The task here is to find the biaxial strain in the (0001) plane at which the mean nearest-neighbour distance of Cd4HgSe5 (P3m1) comes to 2.6935 Å, within 0.0005 Å. We answer it by calculation with CHGNet 0.3.0 in the chgnet package. Only a discrete set of settings can be examined here, namely -1.2, 0, +1.2 and +2.4 %.

The first run, at -1.2 %, gives 2.6825 Å. The value so far is too low. Since stretching a crystal usually moves its atoms apart, the next setting lies on the side that corrects this, and it is +1.2 %. It gives 2.6908 Å. The last two runs, joined by a straight line, point to roughly +2.0 %. At +2.4 %, the nearest available setting, the result is 2.6935 Å. The target of 2.6935 Å is thus met within the tolerance, and the search ends.